### Ti3GeO8 (Cmmm): finding the biaxial strain in the (010) plane that gives the wanted mean nearest-neighbour distance

I want to know at which biaxial strain in the (010) plane the mean nearest-neighbour distance of Ti3GeO8 (Cmmm) reaches 1.9097 Å, within 0.0030 Å. I answer this with rigid-ion Morse calculations in LAMMPS. The available runs cover -2.4, -1.2, 0, +1.2 and +2.4 % and nothing in between.

I start at 0 % and get 1.9259 Å. At this point the value was too high, and it is known that stretching a crystal usually moves its atoms apart. Following that, I tried −2.4 %, which gave 1.8893 Å. A straight line through the last two runs reaches the target at about −1.1 %. The nearest setting available is −1.2 %, which gives 1.9076 Å. This result meets the target within the tolerance, and three runs were enough.

For reference, here are all the runs from this entry, in the order they were made.

```
strain (%)  mean nearest-neighbour distance (Å)
0                                        1.9259
−2.4                                     1.8893
−1.2                                     1.9076
```